# Searching films with (110) faces that contain gold for a target work function

This search goes through 10 films with (110) faces that contain gold one at a time, calculating the work function with PBEsol in Quantum ESPRESSO 7.5, until one reaches 4.63 eV within 0.07 eV. The mean nearest-neighbour distance of each candidate is already known from earlier calculations:

\begin{tabular}{lrrr}
\hline
candidate & crystal structure & film & mean nearest-neighbour distance (Å) \\
\hline
YMgAu2(110) & – & 9 Å, Y at the surface & 2.8397 \\
VZn2Au(110) & P4/mmm & 3.9 Å & 2.5658 \\
YAuPb(110) & half-Heusler & 11.9 Å & 2.8821 \\
LaAu(110) & CsCl type & 21.0 Å & 3.0932 \\
Ag2Au7(110) & – & 13 Å, Ag at the surface & 2.8236 \\
AuSn4(110) & Ccce & 8.5 Å & 2.7912 \\
Mn2CoAu(110) & P4/mmm & 4.2 Å & 2.4593 \\
Ni2AuSn(110) & Heusler & 6.5 Å & 2.5935 \\
Au7Pd2(110) & – & 13 Å, Pd at the surface & 2.7440 \\
Au7Pt2(110) & – & 13 Å, Pt at the surface & 2.7321 \\
\hline
\end{tabular}

For films with (110) faces that contain gold, earlier results show that a larger mean nearest-neighbour distance mostly goes with a smaller work function. The choice of candidate follows this.

Starting with YMgAu2(110), we obtain 3.06 eV. The value is too low, so the next candidate, Mn2CoAu(110), has a smaller mean nearest-neighbour distance (2.4593 Å). It yields 4.65 eV. This is the crystal sought, so the search ends here.